### Adjusting the pressure to reach a target volume per atom in CsW3O9 (P6/mmm)

Our goal is a volume per atom of 13.76 Å³ for CsW3O9 (P6/mmm), within 0.03 Å³, and the setting we can change is the pressure. We find it by running PBEsol calculations in VASP. The settings available to us are limited to 0, 2.5, 5, 7.5 and 10 GPa, so the search has to stay within these values.

The first run, at 0 GPa, gives 14.05 Å³. The value so far is too high. We know that pressure lowers the volume per atom, so the next setting should lie on the side this points to. We try 5 GPa, which gives 13.69 Å³. The target lies between the results at 0 GPa and 5 GPa, so the next run is at 2.5 GPa, which lies between them. It gives 13.86 Å³. The search ends without a matching setting. The target of 13.76 Å³ lies between the results for 2.5 GPa and 5 GPa, which are neighbouring settings, but neither result is within the tolerance. The closer of the two is 5 GPa, with 13.69 Å³. A straight line between the two results would reach the target at about 4.0 GPa.